At which pressure does the maximum zone-centre phonon frequency without LO shift of AlGa3 (I4/mmm) reach 245.7 cm⁻¹, within 4.0 cm⁻¹? We answer this with PBE calculations in GPAW. Only the settings 0, 4, 8 and 16 GPa are available for runs.

At 4 GPa, the first result is 221.3 cm⁻¹. That is too low, and one run does not show which way to go, so we try 0 GPa. It gives 193.4 cm⁻¹. A linear estimate from the last two runs points to about 7.5 GPa, so we run at 8 GPa, the closest setting, and get 244.1 cm⁻¹. That is close enough to 245.7 cm⁻¹, so we stop.

The table below lists all runs described above, in the order in which they were made.

```
pressure (GPa)  max. phonon at Γ, no LO shift (cm⁻¹)
4                                              221.3
0                                              193.4
8                                              244.1
```